Tuning the volume per atom of SiGe7 (P-43m) by biaxial strain in the (110) plane

Goal: find the biaxial strain in the (110) plane at which the volume per atom of SiGe7 (P-43m) equals 22.429 Å³ to within 0.070 Å³. Method: PBEsol calculations in GPAW. Only the following settings can be used in a run: -2, -1, 0, +1 and +2 %.

Starting at 0 %, the calculation gives 22.567 Å³.

The next run uses −2 % and gives 21.908 Å³. This choice follows from two facts: the value so far is too high, and stretching a crystal usually gives it more volume.

The target lies between the results at −2 % and 0 %. So the next run is at −1 %, which lies between them. It gives 22.230 Å³.

Here the search stops without success. The closest result is 22.567 Å³, from 0 %. It is one of two neighbouring settings, −1 % and 0 %, whose results lie on either side of the target of 22.429 Å³. Neither is within the tolerance. A straight line between these two results meets the target at about −0.4 %.